This search looks for the pressure that brings the mean nearest-neighbour distance of Mn3Ge (P6_3/mmc) to 2.470 Å. A deviation of up to 0.003 Å is accepted. All runs use PBEsol in VASP 6.6.1. Only the settings 0, 4, 8, 12 and 16 GPa were available for the runs.

The first run, at 0 GPa, gives 2.478 Å. The value obtained so far is too high. Since pressure usually brings the atoms closer together, the search moves to 8 GPa. This run gives 2.453 Å.

The last two runs suggest, on a straight line, a setting of about 2.6 GPa. The closest available choice is 4 GPa, which gives 2.465 Å. Neither 0 GPa nor 4 GPa gives a result within the tolerance. Their results lie on opposite sides of the target of 2.470 Å. The closest value is 2.465 Å, from 4 GPa. Linear interpolation between them gives approximately 2.5 GPa.

The following table repeats each run from the text above in sequence.

```
pressure (GPa)  mean nearest-neighbour distance (Å)
0                                             2.478
8                                             2.453
4                                             2.465
```